**Finding the share of S replaced by Se that gives MoTeS (single layer) the wanted mean nearest-neighbour distance**

I wanted to find the share of S replaced by Se at which MoTeS (single layer) had a mean nearest-neighbour distance of 2.488 Å, to within 0.004 Å, and ran PBEsol calculations in the unnamed code to find it. Runs were possible at 0, 33.3, 66.7 and 100 % and at no other settings.

My first run was at 66.7 %. It gave 2.534 Å.

This was too high. With only one result I could not tell which way to move, so the second run was at 100 %, giving 2.575 Å.

Drawing a straight line through the last two results put the target at roughly 29 %, so I ran the closest available setting, 33.3 %. It gave 2.505 Å.

That moved in the right direction but fell short, so I went further, to 0 %, which gave 2.486 Å.

With 2.486 Å at 0 %, the target of 2.488 Å was met, after four runs.

For exactly 2.488 Å, interpolating between the runs gave a setting of about 3.5 %.